The task is to find the pressure at which GeSb2Se4 (I-4m2) has a mean nearest-neighbour distance of 2.803 Å, within 0.001 Å, using r2SCAN in the unnamed plane-wave code. Calculations are available only at the following settings: 0, 0.5, 1 and 1.5 GPa.

The first run, at 0 GPa, gives 2.818 Å. The result is too high, and because pressure usually brings the atoms closer together, the next setting is 0.5 GPa. It yields 2.811 Å. The last two runs, joined by a straight line, meet the target at about 1.07 GPa. The run at 1 GPa, the nearest available, gives 2.803 Å. The result meets the target of 2.803 Å within the tolerance, so no further run is needed. The search took three runs.